**Mean nearest-neighbour distance among crystals that contain scandium**

In this part we want to find which of 9 crystals that contain scandium has a mean nearest-neighbour distance of 2.84 Å, within 0.03 Å. The mean nearest-neighbour distance is calculated for one candidate at a time with r2SCAN in VASP.

For every candidate the mean atomic mass is already known, and we list it here.

| candidate | structure | mean atomic mass (u) |
|---|---|---|
| Li2Sc2Sn | P4/mbm | 44.5 |
| ScPd | CsCl type | 75.7 |
| Sc2GaP3 | P-6m2 | 42.1 |
| Ba2ScTaO6 | P4/mmm | 59.7 |
| KScHf2O6 | Amm2 | 53.7 |
| ScPt | CsCl type | 120.0 |
| Sc2CuAgO4 | P-6m2 | 40.7 |
| NaLaScNbO6 | C2/m | 39.6 |
| Sc3AlN4 | Imm2 | 27.2 |

Among crystals that contain scandium, earlier results show that a larger mean nearest-neighbour distance is mostly found where the mean atomic mass is higher. This guided our choice.

We started with Li2Sc2Sn, which gives 2.64 Å. Since this is too low, the next candidate should have a higher mean atomic mass. We chose Ba2ScTaO6 (59.7 u) and got 2.17 Å. The result for Ba2ScTaO6 is further from the target than before, which the rule of thumb did not predict. The mean atomic mass is only part of the story, and the search goes on. As the result lies below the target, ScPt is chosen next for its higher mean atomic mass of 120.0 u. It yields 2.85 Å. This matches 2.84 Å within the tolerance, so the search is over.